Setting the mean nearest-neighbour distance of La2ScFeO6 (R-3) by adjusting the pressure

Using PET-OMat-S as run in UPET, calculations are performed for La2ScFeO6 (R-3) at several values of the pressure until its mean nearest-neighbour distance lies within 0.01 Å of 2.05 Å. The calculations are possible at the settings 0, 5, 10 and 20 GPa and at no others.

The initial run is made at 0 GPa and gives 2.09 Å. Pressure usually brings the atoms closer together, as is known from physics. With the current value too high, this fixes the side on which the next setting lies, and 5 GPa was therefore run. Its result was 2.05 Å. This is within the tolerance, and the search ends here after two runs.